At which biaxial strain in the (0001) plane does the density of PdPt4 (R-3m) reach 19.040 g/cm³, within 0.020 g/cm³? I ran PET-MAD-S 1.6 calculations in UPET to find out. The runs are limited to the following settings: -0.8, 0, +0.8 and +1.6 %.

Run 1 at +0.8 % comes out at 19.136 g/cm³.

The value so far is too high. Since stretching a crystal usually lowers its density, the next run goes to +1.6 %, which gives 19.027 g/cm³. So +1.6 % it is, with 19.027 g/cm³, close enough to 19.040 g/cm³. That took two runs.